Finding the biaxial strain in the (110) plane that gives MgZnO2 (P4/mmm) a chosen lattice thermal conductivity at 300 K

Our question: at what biaxial strain in the (110) plane does the lattice thermal conductivity at 300 K of MgZnO2 (P4/mmm) reach 11.52 W/(m K), within 0.30 W/(m K)? We answer it with PET-MAD-S 1.6 calculations in UPET. The available settings are 0, +0.8, +1.6 and +2.4 %. No values in between can be computed here.

The first run is at +1.6 %. It gives 13.29 W/(m K). That is too high. One run does not tell us which way to go. So we make a second run, at 0 %. It gives 17.74 W/(m K).

A linear estimate from the last two runs puts the target near +2.24 %. We take the closest setting we have, +2.4 %. The result is 11.41 W/(m K). That meets the tolerance. No further runs are needed.